## Reaching a chosen band gap in HfSeS (P3m1) by adjusting number of layers

The question here concerns HfSeS (P3m1): what number of layers brings its band gap to 0.894 eV, give or take 0.010 eV? Calculations with r2SCAN, carried out in GPAW, provide the answer. Before these calculations, the crystal structures had been relaxed with a different method, namely PBE+D3(BJ). A run is possible at each of 1, 2, 3 and 5 layers, and these are the only settings we can use.

Starting at 2 layers, we obtain 0.951 eV. This is too high, and a single run does not tell us which way to move, so a second run is made at 1 layer. It gives 1.054 eV.

Turning back to the other side follows from the last step having gone the wrong way. At 3 layers the result is 0.896 eV. The result is close enough to the target value of 0.894 eV to fall within the tolerance, and the search is complete after three runs.